For 12 crystals of space group I-4m2, the density of states near the Fermi level is calculated successively with LDA (VWN) in FLEUR until one is found with a value of 0.507 states/eV per atom, within 0.010 states/eV per atom. Structural relaxation preceded these calculations and was performed with PBE.

For all candidates, the mean atomic mass is available beforehand and appears in the table that follows.

| candidate | mean atomic mass (u) |
|---|---|
| GaSn | 94.2 |
| SrZnPdGe2 | 80.9 |
| GaSi | 48.9 |
| SiGe | 50.4 |
| SnPb | 163.0 |
| MnFePt2 | 125.2 |
| GdNiRuSi2 | 74.6 |
| GeSn | 95.7 |
| SiSn | 73.4 |
| SiPb | 117.6 |
| TaSi | 104.5 |
| Ga3AsN2 | 52.0 |

Earlier results for crystals of space group I-4m2 show that those with a higher mean atomic mass mostly have a higher density of states near the Fermi level, and this tendency guides the choice of candidates.

1. For SnPb, the first candidate, the density of states near the Fermi level is found to be 0.587 states/eV per atom.
2. As the result is too high, MnFePt2 is chosen next, its mean atomic mass of 125.2 u being lower. It produces 0.801 states/eV per atom.
3. The calculation for MnFePt2 departs from the target rather than approaching it. This indicates that other factors besides the mean atomic mass play a part. The search goes on. Since the value exceeds the target, the search turns to a crystal with a lower mean atomic mass, namely SiSn (73.4 u). The result is 0.424 states/eV per atom.
4. The last two results, taken along a straight line, suggest a mean atomic mass near 84.8 u. Among those not yet calculated, SrZnPdGe2 comes closest at 80.9 u. Its result is 0.348 states/eV per atom.
5. The result for SrZnPdGe2 moved away from the target, contrary to the rule of thumb, which shows that the mean atomic mass does not determine the outcome alone. The search continues nonetheless. As the result is too low, SiPb is chosen next, its mean atomic mass of 117.6 u being higher. It produces 0.501 states/eV per atom.

The value lies within the tolerance of the target, and the crystal sought has been identified after five runs.